Share of C replaced by Si as a control on the volume per atom of C (diamond)

For C (diamond), the question is which share of C replaced by Si yields a volume per atom of 18.3 Å³ within 0.6 Å³. Calculations with PBEsol, carried out in GPAW 26.7.0, provide the answer. No settings other than 0, 25, 62.5, 87.5 and 100 % were considered in the runs.

At 25 %, the initial run returns 7.9 Å³. Being below the target, this result calls for a second run to fix the direction. At 0 %, the value is 5.6 Å³. The direction of that step was wrong. Trying 62.5 % on the other side instead, the result is 12.5 Å³. The change was in the right direction but too small, so we go on to 87.5 % and obtain 17.2 Å³. The value approached the target but did not reach it. Moving on to 100 %, the result is 20.1 Å³. Between the adjacent settings 87.5 % and 100 %, the results enclose the target of 18.3 Å³, but each lies outside the tolerance, so no setting qualifies. The closest result, 17.2 Å³, comes from 87.5 %. A linear estimate puts the crossing at about 92 %.